**Picking from crystals that contain barium the crystal closest to a target minimum direct gap**

Question: which of 11 crystals that contain barium has a minimum direct gap of 6.7 eV, within 0.2 eV? We calculate the minimum direct gap with PBEsol in GPAW 26.7.0, one candidate at a time.

The table lists the formation energy of every candidate, taken from earlier calculations.

```
candidate    structure  formation energy (eV/atom)
BaMgZrHfO6         I-4                       -3.13
BaCaF4            R-3m                       -3.85
Ba3SbP            Pmm2                       -0.81
BaTe3          P-42_1m                       -0.90
BaSrP4O12         P2/m                       -2.39
BaAl2SnO6        I-42m                       -2.41
BaTe         rock salt                       -1.77
Ba2SrTeO6          R-3                       -2.43
BaV2Ni2O8          R-3                       -2.04
Ba2LaTaO6         C2/m                       -3.14
Ba2LaAg5Te6       C2/m                       -0.82
```

The choice is guided by earlier results for crystals that contain barium, in which a higher formation energy mostly meant a smaller minimum direct gap. The first run, for Ba2LaAg5Te6, gives 1.0 eV. The result is below the target, so we move to a lower formation energy. Ba2LaTaO6 has -3.14 eV/atom and gives 3.7 eV. Below target. Next is BaCaF4, with a lower formation energy of -3.85 eV/atom. Result: 6.7 eV. That fits, so the search stops with this crystal after three runs.